Here the goal is a uniaxial stress of −0.82 GPa for Li2TiZnH8 (P-1), to within 0.06 GPa, by adjusting the strain along [001] under uniaxial stress. I did the calculations with PBEsol in VASP 6.6.1. I can only run the calculations at -3, -1.5, +1.5 and +3 %, so the answer has to come from one of those settings.

My first run was at −1.5 %, which gives −0.40 GPa. The current value is too high. I went to −3 % because more stretching needs more tensile stress, and that run returned −0.83 GPa. This is close enough to −0.82 GPa, so no further runs were needed.